We searched for the biaxial strain in the (001) plane that brought the density of GdTaO4 (P2/c) to 8.465 g/cm³, within 0.020 g/cm³, using PET-OMat-S calculations in UPET 0.3.1. Runs could be carried out only at 0, +1, +2 and +3 %.

Starting at 0 %, the calculation returned 8.581 g/cm³.

The next setting followed from physics: stretching a crystal usually lowers its density. As the value was too high, we ran +2 %, which gave 8.366 g/cm³.

Drawing a straight line through the last two results gave about +1.1 % for the target. The run at +1 %, the nearest possible setting, gave 8.476 g/cm³.

This met the requirement, and no further runs were made.